# Finding a target ionisation energy among films that contain iodine

The question was which of 10 films that contain iodine had an ionisation energy of 5.943 eV, within 0.100 eV. We calculated the ionisation energy one candidate at a time, with PBEsol in Quantum ESPRESSO 7.5.

We started from earlier results. The table gives the band gap for each candidate.

```
candidate         crystal structure    film  band gap (eV)
Ca2IN(11-20)                   R-3m   5.6 Å            0.6
MgZnPI(11-20)                  P3m1   8.5 Å            1.6
Rb3I2Br(110)                 P4/mmm  12.1 Å            3.3
CsI(110)                  CsCl type  12.7 Å            3.5
NaI(001)                  rock salt  12.8 Å            3.7
Sr2IN(11-20)                   R-3m   4.0 Å            1.1
Cu2HgI4(101)                  I-42m  16.2 Å            0.9
Cs2IF(100)                   P4/mbm  13.1 Å            2.7
Na3Li3I2Cl4(110)               P2/m  10.4 Å            3.3
AgBiPI(11-20)                   R3m   8.1 Å            0.7
```

Among films that contain iodine, a larger band gap had mostly gone with a higher ionisation energy in earlier results. We used this to choose.

First came Cu2HgI4(101). Its ionisation energy was 5.158 eV. Too low. The next candidate needed a larger band gap. MgZnPI(11-20) had 1.6 eV and gave 5.589 eV. Below the target. A crystal with a larger band gap was needed. We took Rb3I2Br(110) (3.3 eV), which gave 5.096 eV. The result for Rb3I2Br(110) moved away from the target. This went against the rule of thumb. So band gap was not all that counted. The search went on. We are too low. A crystal with a larger band gap should help. NaI(001) has 3.7 eV and gives 5.976 eV. This was the crystal we were looking for. The search stopped.